Calculations with LDA in Quantum ESPRESSO are used to find, among 16 films that contain germanium, one whose surface energy is 2.69 J/m² within 0.09 J/m². Candidates are taken one at a time.

Earlier calculations provide the mean nearest-neighbour distance of every candidate, as listed in the following table.

```
candidate         crystal structure    film  mean nearest-neighbour distance (Å)
Zn2GeS4(101)                  I-42m   9.3 Å                                 2.21
TiNiGe(100)                    Pnma   9.2 Å                                 2.33
PtIrGe2(100)                 Pmn2_1   9.1 Å                                 2.43
Si2GeN4(010)                 P2_1/m   4.4 Å                                 1.69
Si2Ge2SnC(11-20)               P3m1   7.5 Å                                 2.15
SiGeO4(100)                  Pmn2_1   6.9 Å                                 1.75
GePb(11-20)                    R-3m   5.1 Å                                 2.81
CaZnBeGe2(100)               P4/nmm   6.1 Å                                 2.48
LaAlGe(110)                  I4_1md   6.0 Å                                 2.64
MnGe(001)                     P2_13   9.2 Å                                 2.36
BaZrGe2(100)                 Pmn2_1   7.8 Å                                 2.74
Pd2Pt4Ge3(010)                 Amm2   5.8 Å                                 2.47
Ge3N4(0001)                  P6_3/m   4.6 Å                                 1.77
MnCrGe2(110)                Heusler   8.2 Å                                 2.49
Pd2Ge(10-10)                  P-62m  17.3 Å                                 2.47
Pt2SiGe(100)                 Pmn2_1   5.4 Å                                 2.39
```

The choice is guided by earlier results for films that contain germanium: within that group, those with a larger mean nearest-neighbour distance mostly show a lower surface energy.

The first calculation, for Si2GeN4(010), yields 2.98 J/m².

The result is above the target, which points to a crystal with a larger mean nearest-neighbour distance. SiGeO4(100), whose mean nearest-neighbour distance is 1.75 Å, gives 2.75 J/m².

The search therefore ends here, after two runs, with this crystal as the answer.